## Finding the pressure that gives AlGaIn4As6 (Cm) a target lattice parameter a

At which pressure does the lattice parameter a of AlGaIn4As6 (Cm) reach 18.16 Å, within 0.02 Å? You answer this with r2SCAN calculations in VASP. For this task, you pick your runs from 0, 1, 2, 3 and 4 GPa and from nothing else.

Run one uses 4 GPa and returns 18.07 Å. The current value is too low. From physics we know that pressure usually shortens the lattice parameters, so 2 GPa is the sensible next choice. It yields 18.23 Å. A linear estimate from the last two runs points to about 2.9 GPa. You take the closest setting, 3 GPa, and get 18.15 Å. That meets the target within the tolerance. The search ends here, after three runs.